What we set out to find was the thickness of a film with (111) faces that brought the density of states near the Fermi level of Ni (fcc) to 1.723 states/eV per atom within 0.009 states/eV per atom, using PBEsol calculations in VASP 6.6.1. Only the settings 4, 8, 12 and 16 Å are admissible for the calculations.

To begin with we ran at 4 Å, and the result was 1.907 states/eV per atom. That first run, at the outermost setting, gave a value that was too high. Nothing lay past it, so we went the other way to 8 Å, and the result was 1.763 states/eV per atom. The last change helped but fell short, so the next run went further, at 12 Å, and gave 1.757 states/eV per atom. The direction was right but the step was too short. The next run, further on at 16 Å, gave 1.724 states/eV per atom. So we had hit the target within the tolerance and stopped.